Goal: which of 10 crystals that contain silicon has a band gap of 0.91 eV, within 0.20 eV? Band gap calculated one candidate at a time, with HSE06 in PySCF. Crystal structures: relaxed with PBE first. The values here were calculated on those. Each candidate's mean atomic mass is already available. Here it is.

| candidate | structure | mean atomic mass (u) |
|---|---|---|
| SiSn | wurtzite | 73 |
| TiSiO4 | F-43m | 23 |
| SnSiO4 | F-43m | 35 |
| SiSn | Imm2 | 73 |
| Si7C | P-4m2 | 26 |
| SiSnC2 | P-4m2 | 43 |
| SiGe | Imm2 | 50 |
| ZrSiO4 | Cmmm | 31 |
| Si3Ge5 | P-43m | 56 |
| Si2GeSn | P-4m2 | 62 |

Earlier results on crystals that contain silicon: as the mean atomic mass rises, the band gap mostly falls. A higher mean atomic mass usually means a smaller band gap. This guides which candidate to try.

First calculation, SiSn (wurtzite): 0.70 eV. Under target, so lower mean atomic mass next. Candidate Si2GeSn, mean atomic mass 62 u. Result: 0.65 eV. Si2GeSn moved away from the target, against the rule of thumb. So mean atomic mass is not all that counts. Search continues. Under target, so lower mean atomic mass next. Candidate Si3Ge5, mean atomic mass 56 u. Result: 0.91 eV. So this crystal meets the target of 0.91 eV. Search finished after three runs.